Matching a wanted Debye temperature within crystals of space group P4/mmm that contain silicon

Among 8 crystals of space group P4/mmm that contain silicon, we seek one whose Debye temperature equals 492.94 K within 7.00 K, evaluating the candidates one after another with PBEsol in VASP. Values of the mean nearest-neighbour distance from earlier calculations are available for all candidates and appear in the table that follows.

| candidate | mean nearest-neighbour distance (Å) |
|---|---|
| HfTaSi2 | 2.59 |
| TiTaSi2 | 2.53 |
| ZrTaSi2 | 2.60 |
| LuIn2Si | 2.98 |
| RuOsSi2 | 2.53 |
| NiIrSi4 | 2.37 |
| MnSi2 | 2.33 |
| TaNbSi2 | 2.55 |

Earlier results for crystals of space group P4/mmm that contain silicon show that those with a larger mean nearest-neighbour distance mostly have a lower Debye temperature, and this guided the choice of candidates. The first calculation, for MnSi2, yields 653.28 K. Since the result lies above the target, we turn to a crystal with a larger mean nearest-neighbour distance, namely HfTaSi2 (2.59 Å), which yields 315.90 K. The result is below the target, so TiTaSi2, with a smaller mean nearest-neighbour distance of 2.53 Å, is calculated next and gives 345.23 K. This is too low, so a crystal with a smaller mean nearest-neighbour distance comes next: NiIrSi4, whose mean nearest-neighbour distance is 2.37 Å. It gives 375.77 K. The guiding rule, applied to the results gathered so far, narrows the mean nearest-neighbour distance of the wanted crystal to the range from 2.33 Å to 2.37 Å. None of the candidates left to try falls within it, so the screening stops short of its aim, the nearest value being the 375.77 K found for NiIrSi4.